Adjusting the biaxial strain in its plane to reach a target ionisation energy in Ge2Bi2Se5 (single layer)

I looked for the biaxial strain in its plane at which Ge2Bi2Se5 (single layer) has an ionisation energy of 5.480 eV, allowing 0.006 eV either way, using PBEsol in VASP 6.6.1. As it stands, we can compute results at -0.5, 0, +0.5 and +1 % and at no other settings.

The first run, at 0 %, gave 5.440 eV. The result is too low, but a single run cannot indicate the direction. A second run at -0.5 % gave 5.410 eV. A linear estimate from the last two runs places the target at about +0.67 %. I ran the nearest available setting, +0.5 %, and obtained 5.469 eV. The last step went the right way but not far enough, so I went further, to +1 %. It gave 5.498 eV. The target of 5.480 eV falls between the results for the neighbouring settings +0.5 % and +1 %. Since neither result is within the tolerance, no setting qualifies. The best available is +0.5 %, with 5.469 eV, and a linear estimate between the two results gives about +0.69 %.